Goal: among 10 crystals of three elements, find one with an elastic constant C44 of 116 GPa (tolerance 4 GPa). Each candidate is calculated separately in VASP 6.6.1 at the r2SCAN level.

Listed here: volume per atom for every candidate, taken from earlier calculations.

| candidate | volume per atom (Å³) |
|---|---|
| ZrHfC2 (P4/mmm) | 12.757 |
| Al3As2P (P3m1) | 22.048 |
| Na3AgO (Pm-3m) | 19.244 |
| ScPdSb (half-Heusler) | 21.319 |
| Zr2CO (P4/mmm) | 12.502 |
| CsCdCl3 (cubic perovskite) | 29.098 |
| ZrTaSi2 (P4/mmm) | 18.127 |
| SrFeO3 (cubic perovskite) | 11.270 |
| K5Sr2P3 (I4/mmm) | 33.591 |
| CuPd2Sn (P4/mmm) | 15.410 |

Guide for the choice: in earlier results for crystals of three elements, a larger volume per atom mostly comes with a lower elastic constant C44. Beginning with Al3As2P gives 42 GPa. The result is below target. Next comes Zr2CO, whose volume per atom is smaller at 12.502 Å³, and it gives 111 GPa. Linear estimate: target at a volume per atom near 11.810 Å³. Of the remaining candidates, SrFeO3 at 11.270 Å³ comes closest. Result: 115 GPa. This crystal fits the target, and the search ends after three runs.